# On the biaxial strain in the (0001) plane required for a given band gap of Mg2HfGeO6 (R3)

At what biaxial strain in the (0001) plane does the band gap of Mg2HfGeO6 (R3) reach 4.98 eV, to within 0.02 eV? This question is addressed here by calculations with HSE06@PBE in GPAW. The crystal structures had been relaxed beforehand with PBE. The set of settings at which calculations were possible is limited to 0, +0.75, +1.5 and +2.25 %.

At 0 %, the initial run yields 5.44 eV. A value that is too high at an extreme setting leaves only one direction open. Accordingly, +0.75 % was examined next, and it gave 5.31 eV. On a linear estimate from the last two points, the target should be reached at roughly +2.65 %. At +2.25 %, the nearest setting available, the calculation gives 4.99 eV. This value meets the target of 4.98 eV within the tolerance, so no further runs are required.